# Adjusting the biaxial strain in the (001) plane to reach a required mean nearest-neighbour distance of In2AsP (P-4m2)

For In2AsP (P-4m2), the biaxial strain in the (001) plane is sought at which the mean nearest-neighbour distance comes to 2.650 Å (within 0.003 Å). Calculations with PBE in CP2K were used for this. Runs can only be performed at the following settings: -3, -1.5, 0, +1.5 and +3 %.

The initial run was done at 0 % and yields 2.623 Å. The value so far is too low. Since stretching a crystal usually moves its atoms apart, the next run uses +3 %, which gives 2.649 Å. With this, the tolerance is satisfied and the search was stopped.